**CuAg5Sn2 (Pm): volume per atom against strain along [100] under uniaxial stress**

For CuAg5Sn2 (Pm), the volume per atom depends on the strain along [100] under uniaxial stress. Using SevenNet-0 in SevenNet 0.13.0, we search for the strain along [100] under uniaxial stress that gives 18.60 Å³, within 0.01 Å³. Consider only -3, -1.5, 0, +1.5 and +3 %, since runs at any other setting are not possible here.

A first calculation at 0 % gives 18.67 Å³.

The current result is too high. It is known that stretching a crystal usually gives it more volume. The search therefore moves to −3 %, which gives 18.60 Å³. The tolerance is satisfied, and the search is complete.